We look for the biaxial strain in the (001) plane that gives In3Sb2As (Imm2) a mean nearest-neighbour distance of 2.714 Å, within 0.001 Å. Each run is a PET-OMAD-S calculation in UPET. Runs were possible at a fixed set of settings only. These were 0, +0.75, +1.5 and +2.25 %.

At 0 %, the calculation gives 2.703 Å. It is known that stretching a crystal usually moves its atoms apart. With the value too low, the search turns to +1.5 %. The result there is 2.713 Å. That meets the target of 2.714 Å, so the search is over.